## Finding a target elastic constant C12 among crystals of space group I4/mmm

Which of 9 crystals of space group I4/mmm has an elastic constant C12 of 226.91 GPa, within 4.00 GPa? We calculate the elastic constant C12 one candidate at a time with SevenNet-l3i5+D3(BJ) in SevenNet 0.13.0. From earlier calculations we already know the formation energy of every candidate. The table collects these values.

```
candidate,formation energy (eV/atom)
Sc4InN5,-1.6516
Li2MgSb2O7,-1.7398
Na2La2Si3O10,-2.8155
Na5Cl4F,-2.0166
Zr4HfO10,-3.3951
Sc4AlN5,-1.9036
Cd3Br4F2,-1.2775
Cs2SnI4Br2,-1.3235
Sr4Sb2O,-1.6446
```

Earlier results for crystals of space group I4/mmm show that those with a higher formation energy mostly have a lower elastic constant C12. We use this to guide the choice.

First we compute Sc4AlN5 and find an elastic constant C12 of 118.51 GPa.

Too low, so we turn to a lower formation energy and pick Na2La2Si3O10 (-2.8155 eV/atom). The result is 95.89 GPa.

The rule of thumb fails for Na2La2Si3O10: its result moves away from the target. The formation energy is not all that counts, and the search continues. We need a lower formation energy and take Zr4HfO10, with -3.3951 eV/atom. It returns 227.51 GPa.

The result satisfies the target 226.91 GPa, so the search ends here. It takes three runs.